Question: at which strain along [110] under uniaxial stress does Cs2SnPbCl6 (P4/m) reach a mean nearest-neighbour distance of 2.9237 Å, to within 0.0010 Å? The answer comes from PBEsol calculations run in VASP. The available runs cover -3, -2, -1 and 0 %, and nothing in between or beyond.

The search begins at −3 %, with a result of 2.9178 Å.
The value so far is too low. Since stretching a crystal usually moves its atoms apart, the next setting to try is −1 %, which gives 2.9312 Å.
Going by a straight line through the last two runs, the target should be at about −2.1 %. Running at the nearest setting, −2 %, gives 2.9241 Å.
That is within the tolerance, so the search stops here.